The question here is at which strain along [100] under uniaxial stress the band gap of Zr2HfGeO8 (P1) comes within 0.01 eV of 3.91 eV. I answered it with PBE calculations in Quantum ESPRESSO 7.5. The answer has to come from runs at -1.5, -0.75, 0, +0.75 and +1.5 %, as I cannot run at any other setting.

My first run was at 0 %, and the result is 4.02 eV.

Too high, but from one run alone I could not tell which way to move. A second run at -0.75 % gives 4.05 eV.

Wrong direction. On the other side, at +1.5 %, the result is 3.91 eV.

With this result the search is finished, after three runs in total.